The aim was to find the share of Sr replaced by Ca that brings the mean nearest-neighbour distance of SrO (rock salt) to 2.45 Å, within 0.01 Å. The calculations used r2SCAN in the unnamed plane-wave code. Runs can be performed at 0, 25, 50, 75 and 100 %, and at no other setting.

We started at 100 % and obtained 2.40 Å. The search began at an extreme setting. That run gave a value below the target. All remaining candidates therefore lie on one side. The next run, at 75 %, gives 2.45 Å. This meets the tolerance. In total, the search required two runs.